The aim here is to find which of 11 sheets that contain germanium has an energy above the bulk of 0.33 J/m² within 0.01 J/m², calculating the energy above the bulk with PET-OMat-S+D3(BJ) in UPET for one candidate at a time. Known from earlier work, the layer spacing of each candidate appears in the table below.

```
candidate       form  layer spacing (Å)
GeSn3Se4S4  2 layers              5.957
GeSnSe2S2   3 layers              5.928
GeP         2 layers              6.139
GeAsSe      2 layers              5.856
GeSeS       3 layers              6.016
SiGe5P6     2 layers              6.249
GeSnBi4Te8  2 layers             13.912
GeSn3Se8    2 layers              6.029
GeSn2Se5S   2 layers              6.042
GeSnS4      2 layers              5.902
GeSn2Se6    2 layers              6.014
```

Since earlier results for sheets that contain germanium mostly pair a larger layer spacing with a higher energy above the bulk, candidates were chosen with this in mind. GeSeS is taken first, and its energy above the bulk comes to 0.36 J/m². The value is too high, which points to a crystal with a smaller layer spacing, and GeAsSe, whose layer spacing is 5.856 Å, yields 0.33 J/m². This crystal meets the target within the tolerance and ends the search.